**A search among crystals that contain aluminium for a chosen density**

The question was which of 11 crystals that contain aluminium had a density of 5.49 g/cm³, within 0.09 g/cm³. The density was calculated with r2SCAN+D3(BJ) in VASP 6.6.1, one candidate at a time.

Already known for all candidates was the mean atomic mass, as shown in the following table.

| candidate | mean atomic mass (u) |
|---|---|
| AlGaO3 (R3m) | 28.9 |
| AlB3As2N2 (Imm2) | 29.7 |
| AlCl3 (C2/m) | 33.3 |
| NbAlAs2I2 (P2/m) | 87.3 |
| Al7InP8 (P-3m1) | 34.5 |
| AlSe (P6_3/mmc) | 53.0 |
| Al2PN (Pmc2_1) | 24.7 |
| AlGa4SbAs4 (I-4m2) | 72.7 |
| AlGaSbP (P3m1) | 62.4 |
| AlIn3Se4 (P1) | 85.9 |
| Mg2Al2Te2S3 (P-3m1) | 50.4 |

Among crystals that contain aluminium, a higher mean atomic mass had mostly gone with a higher density in earlier results. The choice of candidates followed this trend.

For Mg2Al2Te2S3, the first candidate, the density was 3.52 g/cm³. As the value was below the target, NbAlAs2I2 was calculated next, having a higher mean atomic mass, 87.3 u. It gave 5.48 g/cm³. This crystal was therefore the one sought, and the search ended after two runs.